### Setting the band gap of AlGa2InP4 (Amm2) through the share of Ga replaced by B

You want to know what share of Ga replaced by B brings the band gap of AlGa2InP4 (Amm2) to 1.29 eV, give or take 0.05 eV. I find out with PBEsol in the unnamed plane-wave code. Keep in mind that the setup allows 0, 25, 50, 75 and 100 % and nothing else.

I start at 100 % and get 0.30 eV. A value below the target came from the very first run, which used an extreme setting. Only the settings on the opposite side are left, and 50 % is tried next, giving 0.54 eV. The value moves toward the target without reaching it, so I go on to 25 % and get 0.68 eV. The step helps but falls short, so 0 % is next. It gives 1.26 eV. That result is close enough to 1.29 eV, and the search ends after four runs.